The elastic constant C33 of crystals of space group P-6m2 and the selection of a candidate

The search covered 10 crystals of space group P-6m2, and the aim was an elastic constant C33 of 102.3 GPa, within 10.0 GPa. The elastic constant C33 was obtained for each candidate in turn with PW91 in SIESTA 5.4.2.

The table below lists the mean nearest-neighbour distance of the candidates, taken from earlier calculations.

```
candidate	mean nearest-neighbour distance (Å)
MgCdAsCl	2.683
NbMoN2	2.193
K10IN3	2.909
ScV2BrN2	2.118
Ge2SnC	2.203
KHfPBr2	2.742
TaInO2	2.211
Na3BrCl2	2.887
Ge2PbC	2.225
ZnCdAsCl	2.687
```

In choosing among the candidates, use was made of earlier results for crystals of space group P-6m2: those with a larger mean nearest-neighbour distance had mostly shown a lower elastic constant C33.

For K10IN3, the first candidate, the elastic constant C33 was 29.7 GPa. As the value was below the target, KHfPBr2 was calculated next, having a smaller mean nearest-neighbour distance, 2.742 Å. It gave 71.8 GPa. A linear estimate from the last two results placed the target near a mean nearest-neighbour distance of 2.621 Å. The closest remaining candidate was MgCdAsCl, with 2.683 Å, which gave 106.5 GPa. It was thus the crystal that had been looked for, with a result matching the target of 102.3 GPa.